### Determination of the thickness of a film with (100) faces that sets the electron affinity of BeAg2SnS4 (I-4)

Target: an electron affinity of 3.28 eV for BeAg2SnS4 (I-4), within 0.01 eV. Parameter: thickness of a film with (100) faces. Method: HSE06 in the unnamed code. Runs are limited to 5.6, 8.4, 11.3 and 14.1 Å.

The first run, at 8.4 Å, gives 3.42 eV.

As the value is too high and one run gives no direction, a second calculation is performed at 5.6 Å, with the result 3.28 eV.

The deviation from the target is within the tolerance, which ends the search.